## Finding the biaxial strain in the (001) plane that gives Na5LiS6 (Amm2) the right band gap

The question is which biaxial strain in the (001) plane gives Na5LiS6 (Amm2) a band gap of 0.637 eV, within a tolerance of 0.005 eV. Each step is a calculation with PBE, carried out in VASP 6.6.1. Because runs can only be performed at -2.25, -1.5, -0.75 and 0 %, the question comes down to choosing among these settings.

A first calculation at 0 % yields 0.742 eV. The search began at the edge of the range, where the result turned out too high. That narrowed the options to settings on one side only, and the following run, with −0.75 %, gives 0.710 eV. A linear estimate from the last two runs points to roughly −2.46 %, so the next run uses the nearest available setting, −2.25 %, and yields 0.639 eV. With that, the target of 0.637 eV is met within the tolerance, and three runs turned out to be enough.